We are looking for a crystal among 11 crystals with the wurtzite structure whose minimum direct gap is 5.01 eV to within 0.20 eV. The minimum direct gap is calculated for one candidate after another, using G0W0@PBE in ABINIT. Keep in mind that a different method, r2SCAN, was used to relax the crystal structures before these calculations were done. The table below gives the known mean atomic mass of each candidate.

```json
[
  {"candidate": "LiI", "mean atomic mass (u)": 66.9},
  {"candidate": "BN", "mean atomic mass (u)": 12.4},
  {"candidate": "GaAs", "mean atomic mass (u)": 72.3},
  {"candidate": "MgTe", "mean atomic mass (u)": 76.0},
  {"candidate": "BeSe", "mean atomic mass (u)": 44.0},
  {"candidate": "AlSb", "mean atomic mass (u)": 74.4},
  {"candidate": "SiSn", "mean atomic mass (u)": 73.4},
  {"candidate": "BP", "mean atomic mass (u)": 20.9},
  {"candidate": "BAs", "mean atomic mass (u)": 42.9},
  {"candidate": "AlAs", "mean atomic mass (u)": 51.0},
  {"candidate": "AlP", "mean atomic mass (u)": 29.0}
]
```

To choose among the candidates, we relied on a trend seen in earlier results for crystals with the wurtzite structure: a higher mean atomic mass mostly goes with a smaller minimum direct gap.

1. The calculation for AlAs, the first candidate, gives 2.45 eV.
2. Since we are below the target, we look for a lower mean atomic mass. For AlP it is 29.0 u, and the result is 3.29 eV.
3. That is too low. The next candidate should have a lower mean atomic mass, so we choose BN, with 12.4 u, and obtain 10.22 eV.
4. The last two results define a straight line, which meets the target at a mean atomic mass of about 24.9 u. Of the remaining candidates, BP with 20.9 u is nearest to this, and it gives 3.59 eV.

After four runs, the search ends without a match. The results so far and the rule that guided the search indicate that the crystal we want should have a mean atomic mass between 12.4 u and 20.9 u. None of the candidates left untried falls in that range, however. The closest result came from BP, at 3.59 eV.